**Searching among crystals that contain bismuth for a given linear thermal expansion coefficient at 300 K**

Among 12 crystals that contain bismuth, we look for one whose linear thermal expansion coefficient at 300 K is 9.2 ×10⁻⁶/K, to within 0.6 ×10⁻⁶/K. Each candidate is calculated in turn with PET-OMAD-S, using UPET 0.3.1. Earlier calculations give the shear modulus of every candidate. These values are collected in the following table.

```
candidate,shear modulus (GPa)
Y4BiAs3 (Pm-3m),42.9
YScNi2Bi2 (P-4m2),54.2
Li3Bi (Fm-3m),19.1
TaSiBi (P4/nmm),71.4
Ca3BiN (Pm-3m),51.3
PtBiSe (P2_13),35.1
Sr6BiSbN2 (Fm-3m),43.7
Mg2Ag2BiSb (P-4m2),14.6
Sc4BiSb3 (Pm-3m),36.0
PtBi2 (Pa-3),27.4
LaBi3 (Cu3Au type),9.9
NiBiSe (P2_13),42.8
```

Among crystals that contain bismuth, a higher shear modulus has mostly gone together with a smaller linear thermal expansion coefficient at 300 K in earlier results, and the search makes use of this.

The first candidate is Ca3BiN, whose linear thermal expansion coefficient at 300 K comes out as 15.4 ×10⁻⁶/K. To bring the value down, we move to a higher shear modulus and take TaSiBi, at 71.4 GPa. The calculation gives 9.0 ×10⁻⁶/K. Since the result is within the tolerance, the search has found its crystal.